It is asked at which pressure the lattice parameter a of CdZnS2 (P-4m2) reaches 3.94 Å, within 0.01 Å. The question is answered by calculations with PBEsol in VASP 6.6.1. The settings open to calculation are restricted to 0, 1.5, 3 and 4.5 GPa.

The starting point is 4.5 GPa, for which 3.85 Å is found. The value obtained so far is too low. Since pressure usually shortens the lattice parameters, the next run is made at 1.5 GPa, which gives 3.90 Å. A straight line through the last two runs reaches the target at about −0.9 GPa. The nearest available setting is 0 GPa, which gives 3.93 Å. The tolerance is thereby met, and no further runs are needed.